The task is to find, among 12 crystals that contain oxygen, a crystal with a density of 5.471 g/cm³, within 0.100 g/cm³. The density is computed for one candidate after another, using PBE in VASP. The mean atomic mass of each candidate is already known. It is listed below.

```
candidate            mean atomic mass (u)
CaTi4Cu3O12 (Im-3)                   30.7
Li2TaNbO6 (Pmm2)                     38.4
ScCrO3 (R3c)                         29.0
Sc2Zn2O5 (P6_3/mmc)                  33.4
CuSnO2 (I4mm)                        53.6
ZnSnO2 (R3m)                         54.0
HgSiO3 (R32)                         55.3
Ba2RuSnO6 (C2/m)                     59.0
Mg2TiO4 (Imma)                       22.9
Na2NbSbO6 (R3)                       35.7
Ba2TaPO6 (P4/mmm)                    58.3
SrLaInO4 (I4mm)                      57.9
```

Earlier results give us a guide for crystals that contain oxygen. The mean atomic mass and the density mostly rise together in them. So a higher mean atomic mass points to a higher density. The first candidate is CaTi4Cu3O12. Its density comes out as 4.912 g/cm³. The last result lies below the target. We pick Na2NbSbO6, since its mean atomic mass of 35.7 u is higher. Its result is 4.383 g/cm³. With Na2NbSbO6, the search took a step backwards. The mean atomic mass is evidently not the only influence. We keep searching. We are below the target. We therefore move to a higher mean atomic mass. The candidate CuSnO2 has 53.6 u and gives 5.502 g/cm³. This lies within the tolerance. The search therefore stops at this crystal.